Among 12 sheets that contain tungsten, one with a minimum direct gap of 1.67 eV, within 0.03 eV, is sought. The minimum direct gap is calculated for one candidate at a time at the LDA level with VASP 6.6.1. Values of the mean nearest-neighbour distance from earlier calculations are given below for all candidates.

```
candidate                          form  mean nearest-neighbour distance (Å)
WTe2                       single layer                                 2.70
WO2                        single layer                                 2.03
WMoTe3Se                   single layer                                 2.60
WS2                            5 layers                                 2.39
WSeS       turned 180°, S over a hollow                                 2.43
WMoO4                      single layer                                 2.01
WTeSe                      single layer                                 2.58
WMo3Se4S4                  single layer                                 2.42
WMoO6                      single layer                                 1.78
WMoSeS3                    single layer                                 2.40
W2Se3S                     single layer                                 2.45
WSe2               parallel, Se over Se                                 2.51
```

In previous results for sheets that contain tungsten, the mean nearest-neighbour distance and the minimum direct gap tend to move in opposite directions, so a larger mean nearest-neighbour distance is taken to indicate a smaller minimum direct gap when candidates are selected.

WO2 is calculated first and gives 1.94 eV. Since this result is too high, a crystal with a larger mean nearest-neighbour distance is selected next: WS2, with 2.39 Å, which gives 1.66 eV. With this value, the target of 1.67 eV is reached, and this crystal was taken as the answer after two runs.